For AlGa3O6 (R3), we vary the biaxial strain in the (0001) plane until the mean nearest-neighbour distance matches 1.9365 Å to within 0.0020 Å, calculated with PBE in the unnamed plane-wave code. No setting other than -2, -1, 0, +1 and +2 % can be sampled.

At 0 %, the initial calculation yields 1.9254 Å. +1 % is chosen next because the value is too low and stretching a crystal usually moves its atoms apart. This run gives 1.9366 Å. The result is close enough to the target of 1.9365 Å, so no further runs are needed.